**Matching a target bulk modulus within crystals that contain niobium**

The question is which of 9 crystals that contain niobium has a bulk modulus of 325 GPa, within 8 GPa. The bulk modulus is calculated with MACE-MPA-0 in MACE 0.3.16, one candidate at a time. Input data: the volume per atom of each candidate, from earlier calculations.

```
candidate    structure  volume per atom (Å³)
TaNb3N4          Pm-3m                11.045
Nb2Hg         P6_3/mmc                18.775
TiNbAsC         P4/mmm                14.078
NbW4              Fmmm                16.424
TaNb3C2N2         Pmm2                11.071
YNbBe2Si2        P-3m1                14.913
TiNbAl4           Amm2                15.925
Ta3NbGa4O16      I-42m                12.579
Ta3Nb3P4C2       P-3m1                14.167
```

Among crystals that contain niobium, a larger volume per atom mostly goes with a lower bulk modulus. Earlier results show this. The search uses it as a guide.

The first candidate is TiNbAl4. Its bulk modulus comes out as 140 GPa.

The result falls short. The search moves to a smaller volume per atom. The candidate is TaNb3C2N2, at 11.071 Å³. The result is 330 GPa.

This crystal is the one sought. The search ends after two runs.